The aim is the share of Ti replaced by Zr at which TiSiGe (Fdd2) has a lattice parameter a of 4.8971 Å, within 0.0040 Å. Runs with r2SCAN+D3(BJ) in the unnamed plane-wave code are used to find it. The available settings are limited to 0, 8.33, 12.5 and 25 %.

The first run, at 0 %, gives 4.8699 Å.

With the extreme setting, the first result was too low. The search therefore continued on the one remaining side with 8.33 %, which gave 4.8976 Å.

The target of 4.8971 Å is met within the tolerance, and the search is complete.

Interpolating between the runs places exactly 4.8971 Å at about 8.18 %.